Which share of Zr replaced by Ti gives LiZr (P4/nmm) the lattice parameter a we want?

For LiZr (P4/nmm), which share of Zr replaced by Ti gives a lattice parameter a of 2.8271 Å, within 0.0100 Å? I find out by running PET-OMat-S calculations in UPET. You can choose among 0, 25, 50, 75 and 100 %, since these are the settings at which runs can be done.

At 50 %, the first result is 2.9575 Å.

The value is above the target. With a single run I cannot tell the direction, so I try 25 % next and get 3.0324 Å.

According to a linear estimate from the last two runs, about 94 % should hit the target. The nearest available choice is 100 %. It yields 2.8330 Å.

This meets the target of 2.8271 Å within the tolerance, and the search stops.

Here are all of these runs in one table, in the order I carried them out.

| share replaced (%) | a (Å) |
|---|---|
| 50 | 2.9575 |
| 25 | 3.0324 |
| 100 | 2.8330 |